### Finding the biaxial strain in the (001) plane that gives CdCu2GeSe4 (I-42m) a chosen strain normal to the plane

At which biaxial strain in the (001) plane does the strain normal to the plane of CdCu2GeSe4 (I-42m) come to 1.4 %, within 0.3 %? I used r2SCAN calculations in GPAW 26.7.0 to find out. The answer has to come from runs at -2, -1, +1 and +2 %, as I cannot run at any other setting.

My first run was at +1 %, and the result is −1.4 %.

The current value is too low. From physics, a crystal that is stretched in a plane usually gets thinner across it. The next setting is therefore −1 %, and there the value is 1.3 %. This is within the tolerance, so I ended the search here.